### Finding the pressure at which Y2CdS4 (spinel) reaches a target maximum zone-centre phonon frequency without LO shift

For Y2CdS4 (spinel), which pressure brings the maximum zone-centre phonon frequency without LO shift to 340 cm⁻¹? We accept a result within 1 cm⁻¹. Calculations are done with PBEsol, using the unnamed plane-wave code. Only 0, 0.5, 1 and 1.5 GPa can be used as settings.

Starting at 0 GPa gives 332 cm⁻¹.

As the first run was made at an end of the range and fell short, there is just one direction left to explore. Trying 0.5 GPa gives 336 cm⁻¹.

From the last two runs, a linear estimate gives about 1.00 GPa. The closest setting we can use is 1 GPa. This gives 340 cm⁻¹.

Close enough. The search stops after three runs.